For CrGeTe2 (Pnnm), the density depends on the biaxial strain in the (001) plane. We look for the setting that gives 6.140 g/cm³, within 0.008 g/cm³, using PBE in GPAW 26.7.0. The available settings are limited to -0.8, 0, +0.8 and +1.6 %. Other settings cannot be computed.

At 0 %, the starting point, the value comes out as 6.190 g/cm³. Here the result is too high. Since stretching a crystal usually lowers its density, we can tell where to look rather than guess. The next run uses +1.6 %, and it yields 6.085 g/cm³. Following the straight line through the last two runs leads to about +0.76 %. So the next run is at +0.8 %, which yields 6.138 g/cm³. We are now within the tolerance, and the search is complete.